Which of these 13 films with (001) faces that contain oxygen has an electron affinity of 3.94 eV, within 0.10 eV? We find out by calculating one candidate after another with PBE0@PBE in GPAW. The geometries come from an earlier relaxation with PBE, not from the method used for the values.

Earlier calculations give the band gap for each candidate, as follows.

<table>
<tr><th>candidate</th><th>crystal structure</th><th>film</th><th>band gap (eV)</th></tr>
<tr><td>NaLuO2(001)</td><td>I4_1/amd</td><td>10.1 Å</td><td>5.16</td></tr>
<tr><td>AlPO4(001)</td><td>P2_1</td><td>9.0 Å</td><td>6.43</td></tr>
<tr><td>SiO2(001)</td><td>P4_12_12</td><td>8.8 Å</td><td>6.27</td></tr>
<tr><td>ZrO2(001)</td><td>P2_1/c</td><td>8.0 Å</td><td>6.59</td></tr>
<tr><td>ZrHfO4(001)</td><td>P2_1/c</td><td>10.8 Å</td><td>6.08</td></tr>
<tr><td>ZnP2O6(001)</td><td>C2/c</td><td>9.5 Å</td><td>5.17</td></tr>
<tr><td>LaNbO4(001)</td><td>I4_1/a</td><td>5.9 Å</td><td>7.07</td></tr>
<tr><td>Li2CO3(001)</td><td>C2/c</td><td>11.5 Å</td><td>7.52</td></tr>
<tr><td>Mg3Zn2O5(001)</td><td>Immm</td><td>15.1 Å</td><td>3.61</td></tr>
<tr><td>HfSnO4(001)</td><td>P2_1/c</td><td>5.4 Å</td><td>4.79</td></tr>
<tr><td>ZrGeO4(001)</td><td>I4_1/a</td><td>5.3 Å</td><td>6.07</td></tr>
<tr><td>KClO4(001)</td><td>Pnma</td><td>11.2 Å</td><td>8.19</td></tr>
<tr><td>YNbO4(001)</td><td>P2/c</td><td>10.6 Å</td><td>6.20</td></tr>
</table>

In earlier results for films with (001) faces that contain oxygen, band gap and electron affinity mostly move in opposite directions: a larger band gap, a smaller electron affinity. That tells us where to look.

The first run, for ZrHfO4(001), gives 2.04 eV. Too low, so we go to a smaller band gap: HfSnO4(001) (4.79 eV), which gives 3.78 eV. The value falls short. A smaller band gap should help, so Mg3Zn2O5(001), at 3.61 eV. It gives 3.95 eV. That matches the target of 3.94 eV, so this crystal is the one, found after three runs.